Locating a prescribed formation energy within a set of crystals of space group Cm

We seek a crystal with a formation energy of -0.3867 eV/atom, within 0.0600 eV/atom, among 9 crystals of space group Cm. Each candidate is calculated in turn with MACE-MPA-0+D3(BJ), using MACE 0.3.16. Earlier calculations give the mean nearest-neighbour distance of each candidate. The values are listed below.

\begin{tabular}{lr}
\hline
candidate & mean nearest-neighbour distance (Å) \\
\hline
Ga3In3Sb4AsP & 2.572 \\
Zn5CdTeSeS4 & 2.380 \\
W2MoSe2S4 & 2.434 \\
Na3LiC2O6 & 1.628 \\
ZrHf2Se4S2 & 2.592 \\
Al3GaSbAs3 & 2.471 \\
ZrHfSN2 & 2.224 \\
Ga3In3AsP5 & 2.419 \\
In3BiTe5Se & 2.913 \\
\hline
\end{tabular}

Among crystals of space group Cm, the mean nearest-neighbour distance and the formation energy mostly rise together, according to earlier results. The search uses this relation. The search starts with ZrHfSN2, which gives -1.7621 eV/atom. This result is too low. A crystal with a larger mean nearest-neighbour distance is taken next. This is ZrHf2Se4S2, with a mean nearest-neighbour distance of 2.592 Å, and it gives -1.4742 eV/atom. The result is below the target. Moving to a larger mean nearest-neighbour distance leads to In3BiTe5Se, whose mean nearest-neighbour distance is 2.913 Å. The calculation gives -0.2552 eV/atom. The search ends without a match. The results so far and the rule that guided the search put the mean nearest-neighbour distance of the wanted crystal between 2.592 Å and 2.913 Å. None of the untried candidates falls in that range. The closest result was that of In3BiTe5Se, at -0.2552 eV/atom.